For TiMoN2O2 (C2/m), the goal is a density of 4.331 g/cm³, with a tolerance of 0.006 g/cm³. The setting to vary is the biaxial strain in the (010) plane, and each run is a PET-OMat-S calculation in UPET. The available runs cover -1, -0.5, 0, +0.5 and +1 % and nothing in between.

The first run, at 0 %, gives 4.396 g/cm³.

It is known that stretching a crystal usually lowers its density. With the current value too high, the search moves to +0.5 % and obtains 4.364 g/cm³.

Treating the change between the last two runs as linear, we expect the target near +1.02 %. The run at +1 %, the nearest available, gives 4.332 g/cm³.

This result falls inside the tolerance, and the search stops here.